### Strain along [0001] under uniaxial stress as a control on the minimum direct gap of LaLuO3 (P3m1)

Calculations with PBE0@PBE in GPAW are used to determine the strain along [0001] under uniaxial stress at which LaLuO3 (P3m1) has a minimum direct gap of 7.102 eV, to within 0.008 eV. Before these calculations, the crystal structures had been relaxed with PBEsol. It should be kept in mind that the calculations were restricted to -1, 0, +1 and +2 %.

The search opens with a run at +1 %, which gives 6.988 eV. The value lies below the target. Since one run alone cannot show the direction, we try 0 % next and obtain 7.038 eV.

Fitting a straight line to the last two results gives an estimate of about -1.3 %. The nearest available choice is -1 %, where the calculation returns 7.100 eV. The value falls within the tolerance, and the search stops here, having used three runs.